To determine the strain along [001] under uniaxial stress at which LiMgAs (half-Heusler) attains a mean nearest-neighbour distance of 2.695 Å, within 0.001 Å, a series of PBE calculations was carried out in VASP. Only the settings -0.75, 0, +0.75 and +1.5 % can be examined, as the runs are restricted to these values.

A first run at 0 % produces 2.686 Å. Because stretching a crystal usually moves its atoms apart, a result that is too low points to the side of the range where +0.75 % lies, and the run at that setting gave 2.690 Å.

A linear estimate based on the two most recent runs places the target near +1.69 %, so the next calculation is made at +1.5 %, the closest available setting. It yields 2.695 Å. This is close enough to the target of 2.695 Å, and the search ended after three runs.